Runs with PBE in GPAW 26.7.0 are used to pin down the pressure at which the band gap of K5LiSe3 (P-62m) equals 1.477 eV, to within 0.005 eV. Only 0, 1, 2 and 3 GPa are on offer as run settings.

At 0 GPa the calculation returns 1.399 eV.

As the opening run used the end-most setting and the result was too low, the search can only go one way from here. 2 GPa gave 1.476 eV. That is within the tolerance of the target, so the search stops here after two runs.